Finding the share of Zr replaced by Hf that gives Zr3SiO8 (P-43m) a target volume per atom

For Zr3SiO8 (P-43m), I want the share of Zr replaced by Hf that puts the volume per atom at 10.348 Å³, within 0.010 Å³. The runs use PBEsol in VASP. The available settings are 0, 16.7, 50, 83.3 and 100 %, and I have no runs between them.

The first run, at 16.7 %, gives 10.443 Å³.

This is above the target, and one run does not show which way to move. A second run at 50 % gives 10.354 Å³. This is within the tolerance, so I stopped after two runs.